Suppose we need a minimum direct gap of 1.1 eV, within 0.1 eV, and have 10 crystals of space group R-3m to choose from. Using r2SCAN in GPAW, we calculate the minimum direct gap of one candidate after another.

From earlier calculations we already know the formation energy for each candidate:

| candidate | formation energy (eV/atom) |
|---|---|
| Zn2Al3InO8 | -2.54 |
| Y4HfSi3O14 | -3.45 |
| CdPbSe2 | -0.65 |
| NaPF4 | -2.08 |
| KLuS2 | -2.17 |
| Ga4I7 | -0.56 |
| MgPbSe2 | -1.02 |
| Li4HgP2 | -0.62 |
| Sc3AlCd2O8 | -2.98 |
| Sc3Zn2AlO8 | -3.07 |

We can use a trend from earlier results: in crystals of space group R-3m, a higher formation energy usually comes with a smaller minimum direct gap.

1. First comes KLuS2: 3.6 eV.
2. The result is above the target, so we move to a higher formation energy. The crystal Ga4I7, at -0.56 eV/atom, gives 1.1 eV.

This is the crystal we were looking for.